It was to be found at which number of layers the electron affinity of WSe2 (P6_3/mmc) comes to 3.67 eV, within 0.02 eV. For this, calculations were run with HSE06 in VASP 6.6.1. The calculations were done on structures that had previously been relaxed with PBE+D3(BJ). Calculations are restricted to the settings 1, 2, 3 and 4 layers, and no others can be run.

A value of 3.29 eV was obtained from the first run, at 1 layer. Since the first run already used an extreme setting and its value came out too low, the search could only continue in one direction. The next run was made at 2 layers, which gave 3.56 eV. Going further in the same direction, a run at 4 layers was made, giving 3.71 eV. As the target is bracketed by the runs at 2 layers and 4 layers, a run at 3 layers, between them, followed and gave 3.66 eV. The target of 3.67 eV is met within the tolerance, so no further runs were needed.